**Target lattice parameter b of AlPd3Pb2Br2 (Imm2): search over the pressure**

We search for the pressure that gives AlPd3Pb2Br2 (Imm2) a lattice parameter b of 4.39 Å within 0.01 Å. The lattice parameter b is calculated with rev-vdW-DF2 in VASP 6.6.1. Only the settings 0, 1.5, 3 and 4.5 GPa are available for calculation.

Starting at 0 GPa, the result is 4.49 Å. The last result was too high. The relevant physical fact is that pressure usually shortens the lattice parameters. Accordingly, 1.5 GPa was chosen next. This run gave 4.44 Å. A linear estimate gives about 3.0 GPa. The nearest setting that can be used is 3 GPa. It gives 4.39 Å. The deviation from 4.39 Å is within the tolerance. In total, the search took three runs.